### The linear thermal expansion coefficient at 300 K of crystals of space group R-3m and the search for a target value

We search 9 crystals of space group R-3m for a linear thermal expansion coefficient at 300 K of 4.8 ×10⁻⁶/K, within 0.2 ×10⁻⁶/K, and calculate the linear thermal expansion coefficient at 300 K for one candidate at a time with PBEsol in VASP. The table below lists the shear modulus for each candidate, taken from earlier calculations.

<table>
<tr><th>candidate</th><th>shear modulus (GPa)</th></tr>
<tr><td>KYO2</td><td>54</td></tr>
<tr><td>CaCN2</td><td>19</td></tr>
<tr><td>AlAg</td><td>40</td></tr>
<tr><td>GaInO2</td><td>75</td></tr>
<tr><td>KScO2</td><td>67</td></tr>
<tr><td>LiCoO2</td><td>92</td></tr>
<tr><td>KLaO2</td><td>38</td></tr>
<tr><td>HfTi2B6</td><td>260</td></tr>
<tr><td>KLuS2</td><td>32</td></tr>
</table>

Earlier results show a trend for crystals of space group R-3m. When their shear modulus is higher, their linear thermal expansion coefficient at 300 K is mostly smaller, so I let this guide the choice.

Our first calculation treats KScO2 and gives a linear thermal expansion coefficient at 300 K of 12.6 ×10⁻⁶/K. To bring the result down, we look for a crystal with a higher shear modulus. HfTi2B6, at 260 GPa, gives 4.7 ×10⁻⁶/K. The search stops here, after two runs, because this crystal meets the target closely enough.